**Finding the share of K replaced by Na at which K5CuSb2 (R-3m) reaches a given maximum zone-centre vibration frequency**

The maximum zone-centre vibration frequency of K5CuSb2 (R-3m) depends on the share of K replaced by Na. We seek the setting that gives 243.6 cm⁻¹, within 0.6 cm⁻¹, using calculations with PBEsol in VASP. Runs may be carried out at 20, 60, 80 and 100 %, and at no other settings.

A first calculation at 80 % gives a value of 256.1 cm⁻¹. This value is too high. One run alone cannot show which way to go, so we next calculate at 20 %, with the result 243.6 cm⁻¹. This value is close enough to 243.6 cm⁻¹, and the search is complete after two runs.